## Biaxial strain in the (100) plane and the density of states near the Fermi level of Ni3PdSn4 (Pm)

Calculations with PBEsol in VASP 6.6.1 were run to find the biaxial strain in the (100) plane that brings the density of states near the Fermi level of Ni3PdSn4 (Pm) to 0.297 states/eV per atom, within 0.004 states/eV per atom. Calculations can only be run at 0, +1, +2 and +3 %.

Starting at +2 %, the calculation yields 0.324 states/eV per atom.

Too high so far. A single run cannot show the direction, so the next run is at +3 %, which gives 0.366 states/eV per atom.

From a linear estimate through the last two runs, the target lies at about +1.4 %. The closest setting, +1 %, gives 0.295 states/eV per atom.

With this, the search is complete after three runs.